Calculations with LDA in SIESTA serve to establish the pressure at which ZnSnO2 (P4mm) attains a minimum direct gap of 1.67 eV, within 0.02 eV. The available runs are restricted to the settings 0, 1.5, 3 and 4.5 GPa.

At 4.5 GPa, the first run yields 1.18 eV.
Because the initial run was made at the extreme setting and its value was too low, the search could continue in one direction only. At 1.5 GPa the value is 1.47 eV.
The last two results, joined by a straight line, reach the target at roughly −0.6 GPa. At 0 GPa, the nearest available setting, the result is 1.66 eV.
The result agrees with the target of 1.67 eV within the tolerance, so no further run is needed.

The runs described above are listed below in the order in which they were performed.

| pressure (GPa) | minimum direct gap (eV) |
|---|---|
| 4.5 | 1.18 |
| 1.5 | 1.47 |
| 0 | 1.66 |